The aim of this search is to identify, among 13 crystals of space group R-3m, one whose mean nearest-neighbour distance equals 2.39 Å to within 0.03 Å. Each candidate was calculated individually with the unnamed plane-wave code at the PBEsol level.

The following table gives the known mean atomic mass for every candidate.

<table>
<tr><th>candidate</th><th>mean atomic mass (u)</th></tr>
<tr><td>ZnCu</td><td>64.5</td></tr>
<tr><td>Ti2CN</td><td>30.4</td></tr>
<tr><td>FeCoNi6</td><td>58.4</td></tr>
<tr><td>CsTe2Se6</td><td>95.8</td></tr>
<tr><td>Ba3P2O8</td><td>46.3</td></tr>
<tr><td>Co6Cu</td><td>59.6</td></tr>
<tr><td>FeNiSi4</td><td>37.8</td></tr>
<tr><td>Hf2BC</td><td>95.0</td></tr>
<tr><td>NbIn</td><td>103.9</td></tr>
<tr><td>CsTe2S6</td><td>64.5</td></tr>
<tr><td>Ta2Al3Ni</td><td>83.6</td></tr>
<tr><td>CsLuS2</td><td>93.0</td></tr>
<tr><td>Rh3Sn2S2</td><td>87.2</td></tr>
</table>

Earlier results for crystals of space group R-3m show that those with a higher mean atomic mass mostly have a larger mean nearest-neighbour distance, and this trend was used to guide the choice of candidates.

The calculation for NbIn, the first candidate, gives 2.91 Å.

The value lies above the target. The next candidate, ZnCu, has a lower mean atomic mass of 64.5 u and yields 2.57 Å.

The last two results, connected by a straight line, point to a mean atomic mass of around 43.6 u. Of those remaining, Ba3P2O8 lies nearest at 46.3 u and yields 1.81 Å.

A straight line through the last two results puts the target at a mean atomic mass of about 60.2 u. Of the remaining candidates, Co6Cu comes closest (59.6 u), and it gives 2.43 Å.

Joining the last two points by a straight line suggests a mean atomic mass of roughly 58.7 u. We therefore calculated FeCoNi6 (58.4 u), the closest of those left, obtaining 2.39 Å.

Its value matches the target of 2.39 Å within the tolerance, so this is the crystal being looked for.